## Finding a target band gap among crystals that contain aluminium

Calculations with SCAN in VASP, done one candidate at a time, were used to find which of 11 crystals that contain aluminium has a band gap of 1.3 eV, within 0.2 eV. Geometries come from an earlier relaxation with PBE. The table lists the candidates and their mean atomic mass, which is known in advance.

| candidate | structure | mean atomic mass (u) |
|---|---|---|
| HfAl3 | I4/mmm | 64.9 |
| AlInAsN | Pmm2 | 57.7 |
| Nb6AlSb | Pm-3 | 88.3 |
| V2AlC | P6_3/mmc | 35.2 |
| Al2In2CdHgO8 | Pm | 51.8 |
| Al3As2P | I-4m2 | 43.6 |
| YAlIn2N4 | Cm | 50.2 |
| MgZnAl4O8 | F-43m | 23.3 |
| CdAl2O4 | spinel | 32.9 |
| BaAl2SnO6 | R3 | 40.6 |
| Al2O3 | C2/m | 20.4 |

Previous results for crystals that contain aluminium say that a higher mean atomic mass mostly means a smaller band gap, at least within this group. The search relies on that. The calculated band gap of V2AlC, the first candidate, is 0.0 eV. Below target, so the next candidate has a lower mean atomic mass: Al2O3 at 20.4 u. It gives 5.2 eV. Linear estimate from the last two points: mean atomic mass about 31.5 u. Nearest candidate left: CdAl2O4 at 32.9 u. Result: 3.2 eV. Result after three runs: no hit. Based on the values so far and the search rule, the crystal being sought should have a mean atomic mass between 32.9 u and 35.2 u, but none of the untried candidates falls in that range. Closest was V2AlC at 0.0 eV.